This section searches for the biaxial strain in the (001) plane that gives WMo3Te8 (Imm2) a volume per atom of 24.409 Å³, with a tolerance of 0.070 Å³. All runs use rev-vdW-DF2, as implemented in VASP. Calculations are available only at -3.6, -2.4, -1.2 and 0 %.

At −1.2 %, the first run yields 24.872 Å³. The value so far is too high. Since stretching a crystal usually gives it more volume, the next setting is −2.4 %, which gives 24.382 Å³. The target value 24.409 Å³ is reached within the tolerance, which ends the search. By interpolation, the setting for exactly 24.409 Å³ is about −2.33 %.